The maximum gap near the Fermi level of germanium-doped crystals and the search for a wanted value

This section follows a search among 13 germanium-doped crystals for a maximum gap near the Fermi level of 0.58 eV, within 0.10 eV, in which the candidates are calculated one at a time with r2SCAN in VASP.

Earlier calculations provide the distance to the site's neighbours for every candidate, as collected below.

\begin{tabular}{lrrr}
\hline
candidate & crystal structure & defect & mean distance to neighbours (Å) \\
\hline
BP & zinc blende & Ge-doped, cell of 32 atoms & 2.06 \\
LiGaTe2 & I-42d & Ge-doped, cell of 40 atoms & 2.75 \\
AlAs & wurtzite & Ge-doped, cell of 36 atoms & 2.53 \\
Al4GaP5 & Imm2 & Ge-doped, cell of 30 atoms & 2.40 \\
Na3SbO4 & P-43n & Ge-doped, cell of 32 atoms & 1.77 \\
Ga2InAs2P & Imm2 & Ge-doped, cell of 30 atoms & 2.49 \\
RuSi & P2\_13 & Ge-doped, cell of 32 atoms & 2.74 \\
Sb4Te5Se & P-1 & Ge-doped, cell of 30 atoms & 3.00 \\
ScAl2GaO6 & R3 & Ge-doped, cell of 40 atoms & 2.08 \\
YGaO3 & P6\_3cm & Ge-doped, cell of 30 atoms & 1.94 \\
Al3B5N8 & Cm & Ge-doped, cell of 32 atoms & 1.88 \\
GaInCu2O4 & P-3m1 & Ge-doped, cell of 32 atoms & 2.02 \\
AlGaIn2As4 & P-42m & Ge-doped, cell of 32 atoms & 2.53 \\
\hline
\end{tabular}

Earlier results for germanium-doped crystals show that those with a larger distance to the site's neighbours mostly have a smaller maximum gap near the Fermi level. This guides the choice among the candidates.

For the first candidate, Ge-doped RuSi, the maximum gap near the Fermi level is found to be 0.25 eV. The value is below the target, and the next candidate is therefore Ge-doped AlGaIn2As4, whose distance to the site's neighbours of 2.53 Å is smaller. Its result is 0.53 eV. This meets the target 0.58 eV within the tolerance, and the search among the crystals concludes after two runs.